One at a time, 8 crystals that contain germanium are calculated with PET-MAD-S 1.6+D3(BJ) in UPET until one has a longitudinal speed of sound of 7.535 km/s, within 0.100 km/s.

The candidates and their known mean atomic mass are as follows:

<table>
<tr><th>candidate</th><th>structure</th><th>mean atomic mass (u)</th></tr>
<tr><td>GeC</td><td>P6_3mc</td><td>42</td></tr>
<tr><td>ZrPtGe</td><td>half-Heusler</td><td>120</td></tr>
<tr><td>Si2Ge2SnC</td><td>P3m1</td><td>55</td></tr>
<tr><td>GeSnO4</td><td>P-42_1m</td><td>43</td></tr>
<tr><td>Zn3Si2GeN6</td><td>P31m</td><td>34</td></tr>
<tr><td>HfPtGe</td><td>half-Heusler</td><td>149</td></tr>
<tr><td>Ti2PdPtSiGe</td><td>Pmm2</td><td>83</td></tr>
<tr><td>MgGeN2</td><td>P3m1</td><td>31</td></tr>
</table>

Among crystals that contain germanium, a higher mean atomic mass mostly goes with lower values of longitudinal speed of sound, according to earlier results. The search uses this. Calculated first, Zn3Si2GeN6 gives 7.710 km/s. This is above the target. A candidate with a higher mean atomic mass should help, and GeC has one, at 42 u. Its result is 8.050 km/s. Against the rule of thumb, GeC moved the result away from the target. The mean atomic mass alone does not decide, and the search continues. Since the result was too high, we chose Si2Ge2SnC, with a higher mean atomic mass (55 u). Its result was 5.825 km/s. A straight line through the last two results puts the target at a mean atomic mass of about 45 u. Of the crystals left, GeSnO4 comes nearest (43 u), and it gives 7.495 km/s. The search therefore ends here with the crystal sought.